Finding the biaxial strain in the (001) plane at which Al2CdSe4 (I-4) reached a chosen minimum direct gap

The aim of this part was to find the biaxial strain in the (001) plane at which the minimum direct gap of Al2CdSe4 (I-4) reached 2.544 eV, within 0.007 eV. To answer this, calculations were run with r2SCAN+D3(BJ) in GPAW 26.7.0. The atomic positions and cell shapes came from an earlier relaxation with r2SCAN. For this question, the available settings were -0.8, 0, +0.8 and +1.6 %, and each run used one of these values.

A first run was made at 0 %. It gave 2.662 eV.

The value was above the target. Since one run could not show the direction, a second run was made at +1.6 %, which gave 2.548 eV.

This met the target of 2.544 eV within the tolerance, so the search was complete.